We wish to know the share of Ca replaced by Cd at which the lattice parameter a of CaCN2 (R-3m) comes to 6.2482 Å, give or take 0.0100 Å. Calculations with PBEsol, carried out in VASP 6.6.1, will settle the question. The calculations can be carried out only at the following settings: 0, 33.3, 66.7 and 100 %.

At 0 % the calculation gives 6.3429 Å.

The opening run, at an extreme setting, gave too high a value. That leaves settings on a single side. Next is 33.3 %, with a result of 6.2517 Å.

That result is close enough to the target of 6.2482 Å, and the search ends after two runs.